Question: at which biaxial strain in the (010) plane does the density of states near the Fermi level of ReMo3S8 (Imm2) reach 0.240 states/eV per atom, within 0.005 states/eV per atom? Calculations with rev-vdW-DF2 in Quantum ESPRESSO 7.5 answer it. We can run at -2, -1, 0, +1 and +2 % only.

First run at 0 %: 0.260 states/eV per atom. Too high. One run gives no direction, so the second is at −1 %, giving 0.242 states/eV per atom. With this result inside the tolerance, the search is complete.